To find a crystal among 14 crystals of space group Pmmm with a mean nearest-neighbour distance of 2.1722 Å, within 0.0200 Å, the candidates were calculated one by one with PBEsol, using the unnamed plane-wave code.

The mean atomic mass of each candidate was already known and is listed in the following table.

| candidate | mean atomic mass (u) |
|---|---|
| CuPd2Sn | 98.77 |
| InFe3CoIr3 | 114.74 |
| Mn3In2Re3C2 | 97.71 |
| CoNiRu2 | 79.94 |
| NiIr2RuSi8 | 64.07 |
| InFe3Co4 | 64.76 |
| Zr3NbO8 | 41.21 |
| Ta4Si3Ge | 110.09 |
| Ca3GeSe4 | 63.59 |
| VNi4Mo | 63.61 |
| MnFe2Ni5Ir4 | 102.41 |
| HfTi3N4 | 47.26 |
| VPdPt | 117.48 |
| In3Ru2Pb | 125.63 |

The choice was guided by earlier results for crystals of space group Pmmm, in which a higher mean atomic mass mostly went with a larger mean nearest-neighbour distance.

The first candidate was InFe3Co4, whose mean nearest-neighbour distance came out as 2.4297 Å. The result was too high. A candidate with a lower mean atomic mass was therefore chosen, Zr3NbO8 at 41.21 u, and it gave 2.1676 Å. This crystal therefore matched the target of 2.1722 Å, and the search was complete after two runs.